**Searching films with (100) faces for a target minimum direct gap**

For 15 films with (100) faces, the question is which one has a minimum direct gap of 2.880 eV, give or take 0.100 eV. The minimum direct gap of each candidate is calculated in turn with r2SCAN in the unnamed code.

Each candidate's mean nearest-neighbour distance comes from earlier calculations and is shown in the following table.

```
candidate	crystal structure	film	mean nearest-neighbour distance (Å)
TiO2(100)	P2_1/c	4.7 Å	1.83
Sr2MgB2O6(100)	C2/m	11.8 Å	1.66
ThSeO(100)	P4/nmm	6.0 Å	2.52
Ba2ZrO4(100)	I4/mmm	6.3 Å	2.24
CdHg2Se2S(100)	Cmc2_1	19.2 Å	2.58
HgCdSe2(100)	Pmn2_1	11.0 Å	2.62
Bi2SO2(100)	Pnnm	5.7 Å	2.28
BaSrCa2Sb2O(100)	I4mm	4.8 Å	2.71
Ta2O5(100)	Cmmm	9.7 Å	1.92
LiSiNO(100)	Pca2_1	13.1 Å	1.69
Li2GeO3(100)	Cmc2_1	9.7 Å	1.79
KAuS(100)	Cmcm	15.7 Å	2.61
CsRbO2(100)	Imm2	4.2 Å	2.10
BiVO4(100)	I4_1/amd	3.7 Å	1.79
SiGeN2O(100)	P2_1	4.8 Å	1.65
```

For films with (100) faces, earlier results suggest that the minimum direct gap is mostly smaller where the mean nearest-neighbour distance is larger. Candidates are chosen with this in mind. The search begins with CdHg2Se2S(100), which gives 0.758 eV. That is too low, so a crystal with a smaller mean nearest-neighbour distance comes next: Ta2O5(100), with 1.92 Å. It gives 2.872 eV. This crystal is the one that was looked for, found after two runs.